Calculations with PBE in the unnamed code are used to identify which of 12 crystals of three elements has a density of 6.475 g/cm³, within 0.200 g/cm³. The candidates are treated one at a time. The mean atomic mass of each candidate is already known and is listed below.

| candidate | structure | mean atomic mass (u) |
|---|---|---|
| ZnBe2O3 | I4/mmm | 21.90 |
| ZrInS3 | cubic perovskite | 60.44 |
| Na3GaC | P6_3/mmc | 30.14 |
| CaAl2Sb2 | P-3m1 | 67.51 |
| BBiTe3 | P4/mmm | 120.52 |
| Mg3ZrN3 | Immm | 29.45 |
| Sn3PbO4 | P4mm | 78.42 |
| SnPb5Se6 | P-3m1 | 135.71 |
| Al2B3N5 | I4/mmm | 15.64 |
| Al4B3Sb | C2/m | 32.76 |
| AlB2P3 | P4/mmm | 23.59 |
| BaMg3H4 | P3m1 | 26.78 |

The choice is guided by earlier results for crystals of three elements, in which those with a higher mean atomic mass mostly also have a higher density.

A first calculation for BaMg3H4 yields 2.603 g/cm³. This is too low, so a crystal with a higher mean atomic mass is taken next: BBiTe3, whose mean atomic mass is 120.52 u. It gives 6.596 g/cm³. This identifies the crystal sought, after two runs.